Selection of a crystal with a chosen shear modulus from crystals with the cubic perovskite structure

Among 14 crystals with the cubic perovskite structure, one is sought whose shear modulus equals 23 GPa to within 4 GPa. Candidates are calculated one by one with PET-OMat-S in UPET. The volume per atom of each candidate is known from earlier calculations and is listed below.

| candidate | volume per atom (Å³) |
|---|---|
| NdNiO3 | 11.155 |
| RbPbBr3 | 42.813 |
| KGeI3 | 42.258 |
| RbGeBr3 | 34.731 |
| CsBiO3 | 17.282 |
| SrHfO3 | 14.173 |
| HfPbO3 | 14.325 |
| KCaF3 | 17.984 |
| KTaO3 | 13.058 |
| CaRuO3 | 12.004 |
| YCoS3 | 17.919 |
| RbSnBr3 | 40.587 |
| CsMgF3 | 15.400 |
| SmAuO3 | 14.066 |

Among crystals with the cubic perovskite structure, a larger volume per atom has mostly gone with a lower shear modulus in earlier results. The choice of candidates follows this. RbGeBr3 is calculated first and gives a shear modulus of 11 GPa. This is too low, so a crystal with a smaller volume per atom is next: KCaF3, with 17.984 Å³. It gives 25 GPa. The target was 23 GPa. This crystal meets it within the tolerance, so the search stops here.